For ZrTaGe2 (Pmm2), the pressure that gives a volume per atom of 17.23 Å³, within 0.06 Å³, is sought here with PBE in CP2K 2026.2. Calculations can be carried out only at the following settings: 0, 2.5, 5 and 10 GPa.

At 2.5 GPa, the first run gives 18.05 Å³. Physically, pressure lowers the volume per atom. The value so far being too high, the next run uses 10 GPa and produces 17.22 Å³. That result lies within the tolerance, so the search stops here after two runs. An interpolation between the runs places exactly 17.23 Å³ at about 9.91 GPa.